Sought is a crystal among 10 films with (001) faces whose ionisation energy is 6.9 eV (within 0.1 eV). Candidates are calculated one after the other with PBEsol, using GPAW.

For reference, band gap is listed below for all candidates, taken from calculations made earlier.

```
candidate     crystal structure    film  band gap (eV)
Sr2PdO3(001)               Immm  19.1 Å           0.19
SiGeO4(001)                P2_1  14.0 Å           2.67
MnWO4(001)                 P2/c   5.0 Å           1.57
CsSrBr3(001)               Pnma  12.1 Å           4.05
CaSO4(001)                 Cmcm   3.5 Å           4.94
Ba2PbO4(001)             I4/mmm   6.6 Å           1.62
LuAgSe2(001)         P2_12_12_1  13.4 Å           1.03
TaSeN(001)               P2_1/c  11.2 Å           0.17
NaF(001)              rock salt  13.9 Å           5.80
CsSbO2(001)                C2/c   7.1 Å           2.45
```

Among films with (001) faces, a larger band gap has mostly been found together with a higher ionisation energy in earlier results. The choice of the next candidate was guided by this. For TaSeN(001), the first candidate, an ionisation energy of 5.6 eV is calculated. Too low a value is found, so the search moves to a larger band gap. For Ba2PbO4(001), with 1.62 eV, 3.8 eV is obtained. The rule of thumb is not followed by Ba2PbO4(001), whose result lies further from the target. Other factors than the band gap must play a part, and the search is continued. Since the value is too low, a larger band gap is looked for. NaF(001) (5.80 eV) is chosen and gives 6.8 eV. The search is complete at this point. The crystal sought is this one, found after three runs.